The band gap of GeSn3O8 (Pmmm) as a function of the biaxial strain in the (010) plane

Using mBJ in VASP, we seek the biaxial strain in the (010) plane for which the band gap of GeSn3O8 (Pmmm) comes to 2.698 eV, allowing a tolerance of 0.020 eV. All structures had previously been relaxed with r2SCAN, a different method from the one used for the properties. Only the settings -1, -0.5, 0, +0.5 and +1 % were available for the calculations, and any answer must be drawn from them.

Starting at 0 %, the calculation returns 2.491 eV. The value is too low. Because one run cannot indicate the direction, a second one at +1 % is needed, and it gives 2.290 eV.

Following a linear estimate of about -1.03 % from the last two runs, we take the closest available setting, -1 %, which gives 2.692 eV. This lies within the tolerance, so the search ends here.

All of these runs are collected in the following table in the order in which they were carried out.

| strain (%) | band gap (eV) |
|---|---|
| 0 | 2.491 |
| 1 | 2.290 |
| -1 | 2.692 |